PET-OMAD-S calculations in UPET 0.3.1 are used to find, among 13 crystals of space group P-4m2, one with a minimum optical phonon frequency of 174.7 cm⁻¹. A result within 2.0 cm⁻¹ counts as a match. Candidates are calculated one by one. Below is the volume per atom for every candidate. These values were calculated earlier.

```
candidate   volume per atom (Å³)
La2ZnAgSb4                  25.2
Ge6SnPb5                    31.1
MgCd3Te4                    34.0
MgZnO2                      11.9
CsGaCuAs2                   26.8
ZnCd2HgS4                   23.4
Ga6BiSb5                    29.0
YAl2Ga3N6                   12.0
KGaCuAs2                    24.7
Ga2SbP                      24.0
Si3Pb                       24.2
Zr2Al3Tl3                   20.2
SiGe7                       22.4
```

Earlier data on crystals of space group P-4m2 link the volume per atom to the minimum optical phonon frequency. A larger volume per atom there mostly means a lower minimum optical phonon frequency. This directs the search. First candidate: Zr2Al3Tl3, with a minimum optical phonon frequency of 61.5 cm⁻¹. Too low. MgZnO2 is chosen next for its smaller volume per atom of 11.9 Å³. The result is 174.5 cm⁻¹. The crystal meets the target. No further candidates are needed.